## NaBiS2 (R-3m): the biaxial strain in the (0001) plane needed for a target band gap

This search finds the biaxial strain in the (0001) plane that gives NaBiS2 (R-3m) a band gap of 1.421 eV, within 0.005 eV. Each run is a PBE calculation in GPAW. No setting other than -1.5, -1, -0.5 and 0 % can be run.

The first run, at -0.5 %, gives 1.462 eV.

This is too high, and a single run does not show which way to go. A second run at -1 % gives 1.500 eV.

By a linear estimate the target lies at about +0.04 %. The run at 0 %, the nearest setting, gives 1.423 eV.

That result meets the target of 1.421 eV within the tolerance. The search stops after three runs.